The task is to pick from 9 crystals that contain indium the one whose effective electron mass is 0.16 mₑ, to within 0.01 mₑ. Each candidate in turn is calculated with LDA, using SIESTA 5.4.2. Before these calculations, each structure was relaxed with r2SCAN+D3(BJ).

Earlier calculations give the band gap of each candidate:

<table>
<tr><th>candidate</th><th>structure</th><th>band gap (eV)</th></tr>
<tr><td>GaInS2</td><td>P3m1</td><td>0.922</td></tr>
<tr><td>Ga3In3Te2Se4</td><td>Cm</td><td>0.388</td></tr>
<tr><td>Ga7InSe7S</td><td>P3m1</td><td>0.740</td></tr>
<tr><td>In2Se3</td><td>Pnma</td><td>0.709</td></tr>
<tr><td>Ga3InSe4</td><td>Cm</td><td>0.554</td></tr>
<tr><td>Ga2InSe3</td><td>Cm</td><td>0.481</td></tr>
<tr><td>In6Se5S</td><td>Cm</td><td>0.310</td></tr>
<tr><td>GaInSeS</td><td>R3m</td><td>0.671</td></tr>
<tr><td>In2SeS</td><td>R3m</td><td>0.413</td></tr>
</table>

A guide for crystals that contain indium: when the band gap is larger, the effective electron mass is mostly larger. Earlier results show this.

1. GaInSeS is tried first. Its effective electron mass is 0.11 mₑ.
2. The result falls short of the target, so a larger band gap is needed. GaInS2 has 0.922 eV and gives 0.16 mₑ.

That matches the target of 0.16 mₑ. The search ends here.